Which share of Ru replaced by Cu gives ScRu (CsCl type) a bulk modulus of 126.24 GPa? We accept results within 3.00 GPa. The calculations use VASP 6.6.1 with PBEsol. The available settings are 0, 25, 50, 75 and 100 %. Runs at any other setting are not possible.

We begin with 75 % and obtain 112.35 GPa. This lies below the target. A second run at 100 % shows the direction. It gives 97.93 GPa. We draw a straight line through the last two results. It meets the target near 51 %. We run at 50 %, the closest setting, and get 127.99 GPa. It is within the tolerance. So three runs were enough to reach the target.